Searching among point defects in crystals that contain silicon for a chosen maximum gap near the Fermi level

Calculations with HSE06 in the unnamed code are used to identify which of 10 point defects in crystals that contain silicon reaches a maximum gap near the Fermi level of 7.4 eV, within 0.2 eV. The candidates are treated one at a time.

The table below lists the candidates together with their distance to the site's neighbours, as obtained in earlier calculations.

```
candidate,crystal structure,defect,mean distance to neighbours (Å)
ZrSiO4,I4_1/amd,"As-doped, cell of 48 atoms",2.133
BaSi2,Pnma,3.12% F,2.582
SiS2,I-42d,"Sb-doped, cell of 24 atoms",2.494
ZnCdSi2As4,I-4,"Hg-doped, cell of 64 atoms",2.630
Cu2HgSiTe4,I-42m,"As-doped, cell of 32 atoms",2.425
ZnSiO3,R-3,25% Sn,2.013
In2Si2O7,C2/m,"Zn-doped, cell of 33 atoms",2.151
Ag2HgSiTe2Se2,C2,"Zn-doped, cell of 32 atoms",2.656
Ba3SiO5,I4/mcm,"Se-doped, cell of 36 atoms",2.235
SiO2,P4_12_12,"C-doped, cell of 48 atoms",1.384
```

Previous results for point defects in crystals that contain silicon reveal that the distance to the site's neighbours and the maximum gap near the Fermi level tend to move in opposite directions, those with a larger distance to the site's neighbours mostly having a smaller maximum gap near the Fermi level. This helps to narrow the search. The search starts with As-doped Cu2HgSiTe4, which gives 0.8 eV. Since the value is too low, the next candidate should have a smaller distance to the site's neighbours. ZnSiO3 with 25% Sn, with 2.013 Å, gives 5.0 eV. The result falls short of the target, and the search turns to a smaller distance to the site's neighbours. The choice is C-doped SiO2, at 1.384 Å, which yields 7.4 eV. This crystal is therefore the one sought, and the search ends here.